Adjusting volume per atom to reach a target band gap for KF (rock salt)

Question: at which volume per atom does the band gap of KF (rock salt) reach 7.05 eV, within 0.02 eV? Answered with r2SCAN+D4 calculations in VASP. Only the settings 18.298, 18.671, 19.044, 19.109 and 19.418 Å³ are open for runs.

First run at 19.418 Å³: 6.74 eV. First run at an extreme setting: the value is too low. All remaining settings lie on one side of it. Next is 19.044 Å³, with a result of 6.84 eV. The last two points put the target near 18.259 Å³ on a straight line. Run at 18.298 Å³, the nearest available, gives 7.06 eV. This is within the tolerance, so the search ends.